Our task is to find, among 10 crystals of three elements, a crystal whose minimum direct gap is 2.1 eV, within 0.1 eV. Each candidate is calculated in turn with PBEsol, using GPAW. Before these calculations, the structures were relaxed with a different method, r2SCAN.

Each candidate's mean atomic mass is already available. The table below collects these values.

```
candidate         structure  mean atomic mass (u)
TiWO5                    Pm                 44.53
BiSeI                  Pnma                138.28
BiSbO4                 Cmmm                 65.79
CsSbI4                 Cmmm                127.05
PbZrO3     cubic perovskite                 69.28
TiGe3O8                C2/m                 32.81
LaNbO4                P-4m2                 49.30
TiSiO4                I-4m2                 23.32
InTlS2               I4/mcm                 95.83
Ge2TeSe                  Cm                 87.96
```

Earlier results for crystals of three elements show that those with a higher mean atomic mass mostly have a smaller minimum direct gap. We use this to guide the choice. Starting with BiSbO4, we obtain 1.9 eV. This is too low, so we turn to a crystal with a lower mean atomic mass: LaNbO4, whose mean atomic mass is 49.30 u. It gives 2.1 eV. This value is within the tolerance, so this crystal is the one we wanted.